To find the biaxial strain in the (0001) plane that gives Lu4Ti3O12 (R-3) a density of 8.26 g/cm³ (within 0.01 g/cm³), I ran VASP 6.6.1 with r2SCAN at several settings. Keep in mind that the settings are limited to -3, -2, -1 and 0 %.

The first run, at 0 %, gave 8.13 g/cm³. We are too low at this point. It is known that stretching a crystal usually lowers its density. That points to −2 %, which gives 8.26 g/cm³. This lies within the tolerance of the target. The search took two runs.